Search among 10 crystals of space group Pmc2_1 that contain oxygen for a mean nearest-neighbour distance of 2.44 Å (tolerance 0.01 Å). Each candidate run separately, rev-vdW-DF2 in VASP. Candidates with their known mean atomic mass:

| candidate | mean atomic mass (u) |
|---|---|
| WCl2O2 | 57.35 |
| BaPbO2 | 94.13 |
| WMoO6 | 46.97 |
| WSnO5 | 54.65 |
| HfWO5 | 63.19 |
| MoCl2O2 | 39.77 |
| TiWO5 | 44.53 |
| WO2F2 | 50.77 |
| GeSnO2 | 55.83 |
| ZrWO5 | 50.72 |

Guide for the search: in earlier results for crystals of space group Pmc2_1 that contain oxygen, mean nearest-neighbour distance mostly rises with mean atomic mass, a higher mean atomic mass going with a larger mean nearest-neighbour distance.

1. First candidate: HfWO5. Mean nearest-neighbour distance: 1.86 Å.
2. Below target, so higher mean atomic mass next: BaPbO2, mean atomic mass 94.13 u, gives 2.44 Å.

Accepted as the crystal looked for. Total: two runs.